# The surface energy across films with (0001) faces and the crystal closest to a target

Out of 11 films with (0001) faces, we want the one with a surface energy of 1.52 J/m², within 0.07 J/m². Candidates are calculated in turn with r2SCAN, using GPAW 26.7.0.

Earlier calculations provide the mean nearest-neighbour distance for every candidate, listed in the following table.

| candidate | crystal structure | film | mean nearest-neighbour distance (Å) |
|---|---|---|---|
| Hf(0001) | hcp | 12.5 Å | 3.04 |
| WSi2(0001) | P6_222 | 11.0 Å | 2.50 |
| La(0001) | hcp | 8.9 Å | 3.71 |
| GaP(0001) | R-3m | 6.4 Å | 2.26 |
| Cu(0001) | hcp | 22.7 Å | 2.54 |
| Bi(0001) | R-3m | 3.9 Å | 3.08 |
| Cu3Sn(0001) | P6_3/mmc | 4.3 Å | 2.59 |
| Al(0001) | P6_3/mmc | 16.5 Å | 2.81 |
| Na3Bi(0001) | P6_3/mmc | 19.2 Å | 3.16 |
| Ag(0001) | hcp | 9.5 Å | 2.89 |
| Ga(0001) | R-3m | 12.3 Å | 2.63 |

In earlier results for films with (0001) faces, the surface energy was mostly lower where the mean nearest-neighbour distance was larger. This tells us which candidate to try next. Starting with Ag(0001), we get 0.93 J/m². Too low, which points to a smaller mean nearest-neighbour distance. Cu(0001), at 2.54 Å, gives 1.56 J/m². That matches the target 1.52 J/m² within the tolerance, so this is the crystal we wanted.